We look for a crystal with a formation energy of -0.59 eV/atom, allowing 0.04 eV/atom, among 9 crystals that contain tantalum. One candidate at a time is calculated with PET-OMAD-S in UPET.

The following table collects the volume per atom of the candidates from earlier calculations.

```
candidate  structure  volume per atom (Å³)
HfTaN2         P-6m2                10.853
Ta2As3          Pnma                17.547
Ta2NbMoC4         Cm                10.796
Ta2C            R-3m                13.761
HfTa3N4         R-3m                10.647
TaCu            R-3m                14.998
TaVWC2           R3m                11.268
TaCuSe3         Amm2                19.781
ZrTaVSi6          P2                14.338
```

Within crystals that contain tantalum, the formation energy has mostly been higher where the volume per atom is larger, according to earlier results. This rule, limited to crystals that contain tantalum, steers the choice of candidates.

First calculated is TaCu, and the result is 0.26 eV/atom. The value is too high. A smaller volume per atom should help, so HfTa3N4 (10.647 Å³) is next. Its result is -1.30 eV/atom. Because this is too low, we try ZrTaVSi6, which has a larger volume per atom (14.338 Å³), and obtain -0.56 eV/atom. With this result the search is complete, and this is the crystal that was looked for.